## Which pressure brings RbLaO2 (R-3m) to the target minimum direct gap?

Here we search for the pressure at which the minimum direct gap of RbLaO2 (R-3m) equals 3.18 eV to within 0.01 eV, using PBEsol in Elk. We can only run the calculation at 0, 2.5, 5 and 7.5 GPa.

At 0 GPa, the first run gives 3.35 eV. A first run at the outermost setting gave a value that was too high. The only way to go from there is toward the other end, so we tried 2.5 GPa next and got 3.27 eV. From a straight line through the two latest points, the target should lie near 5.3 GPa. At 5 GPa, the nearest available setting, we get 3.18 eV. That is within the tolerance, so the search stops here.